Which of the crystals of space group Fmm2 that contain nitrogen has the wanted band gap

There are 8 crystals of space group Fmm2 that contain nitrogen to choose from. The aim is a band gap of 1.9 eV, within 0.1 eV. Candidates are calculated one after the other with HSE06@PBE in GPAW 26.7.0. The geometries come from an earlier relaxation with rev-vdW-DF2, a separate method. For every candidate, the mean atomic mass is known beforehand. The following table gives it.

| candidate | mean atomic mass (u) |
|---|---|
| Al2B3N5 | 15.6 |
| BN | 12.4 |
| GaN | 41.9 |
| B8PN7 | 13.5 |
| In2B3N5 | 33.2 |
| B8SbN7 | 19.1 |
| AlB2N3 | 15.1 |
| B8AsN7 | 16.2 |

Within crystals of space group Fmm2 that contain nitrogen, crystals with a higher mean atomic mass mostly show a smaller band gap. This comes from earlier results. It guides which candidate we try.

We start with Al2B3N5. The calculation gives 3.7 eV. Since the result is too high, the next candidate has a higher mean atomic mass. It is In2B3N5, whose mean atomic mass is 33.2 u. The calculation gives 2.9 eV. This is above the target. A higher mean atomic mass should help. GaN has a mean atomic mass of 41.9 u, and its result is 1.9 eV. The result lies within the tolerance. So this is the crystal sought.